# Which of the crystals that contain oxygen reaches the wanted density

Among 16 crystals that contain oxygen, the one with a density of 4.733 g/cm³, within 0.200 g/cm³, was sought by calculating one candidate after another with MACE-MPA-0+D3(BJ) in MACE. The following table gives the known mean atomic mass of each candidate.

| candidate | structure | mean atomic mass (u) |
|---|---|---|
| Si3SnO8 | C2/m | 27.58 |
| LiNbO3 | R-3 | 29.57 |
| In2CuAuO4 | C2/m | 69.27 |
| MgZn2O3 | P3m1 | 33.84 |
| SiO2 | P3_121 | 20.03 |
| Pb2CO2 | I-4m2 | 91.68 |
| ZnSiO3 | Amm2 | 28.29 |
| NbAsO4 | P-1 | 38.64 |
| La2SO2 | P-3m1 | 68.38 |
| SiGe2PbN4O2 | P1 | 46.86 |
| NaLaTi2O6 | P4/mmm | 35.36 |
| CsAuO | Cmcm | 115.29 |
| TiPbSeO2 | P4/mmm | 73.21 |
| Ti2InAgO6 | I-42m | 41.44 |
| Ba2SrTi3O9 | Pm | 43.32 |
| HfZnCdGeO6 | R3 | 52.49 |

For crystals that contain oxygen, previous results indicate that the density is mostly higher when the mean atomic mass is higher, and the search made use of this.

Starting with La2SO2, the calculation yields 5.847 g/cm³. Being too high, the result leads to HfZnCdGeO6, a candidate with a lower mean atomic mass of 52.49 u. Its calculation gives 7.794 g/cm³. That HfZnCdGeO6 moves the result away from the target shows that the mean atomic mass is not the only factor at work, and the search carries on. To bring the value down, the search moves to a lower mean atomic mass and takes SiO2 (20.03 u), which gives 2.630 g/cm³. A linear estimate from the two latest results places the target near a mean atomic mass of 33.25 u, so MgZn2O3, whose mean atomic mass of 33.84 u is the closest among those remaining, is next. It gives 4.665 g/cm³. That matches 4.733 g/cm³ within the tolerance, so this crystal is the one being looked for.